**Finding the share of Hf replaced by Ti that gives HfSe2 (Pca2_1) a chosen lattice parameter b**

At which share of Hf replaced by Ti does the lattice parameter b of HfSe2 (Pca2_1) reach 6.1779 Å, within 0.0070 Å? Calculations with PBEsol in VASP answer this. Calculations can be run only at the settings 0, 25, 50, 75 and 100 %, so the answer has to be taken from among these values.

Starting at 75 %, the calculation gives 6.1617 Å. With the result too low and only one point so far, a second run at 100 % is needed. It yields 6.1335 Å. The last two results, joined by a straight line, reach the target at about 61 %. A run at 50 %, the nearest setting, gives 6.1989 Å. The target of 6.1779 Å falls between the results for 50 % and 75 %, which are adjacent settings, and neither result is close enough. Of the two, 75 % comes nearest with 6.1617 Å. Interpolating linearly, the target would be met at roughly 64 %.